This page records a search for the biaxial strain in the (0001) plane that brings the minimum direct gap of GaIn3Se4 (P3m1) to 1.148 eV (tolerance 0.030 eV), using HSE06@PBE in GPAW. The crystal structures were relaxed with PBE+D3(BJ) before these calculations. I have -2, -1, 0 and +1 % to choose from when setting up runs, and nothing in between.

I started at 0 %, which gives 0.952 eV. Too low so far. With only one point the direction is unclear, so the second run is at −1 %, giving 1.140 eV. That is close enough to 1.148 eV, so I ended the search here.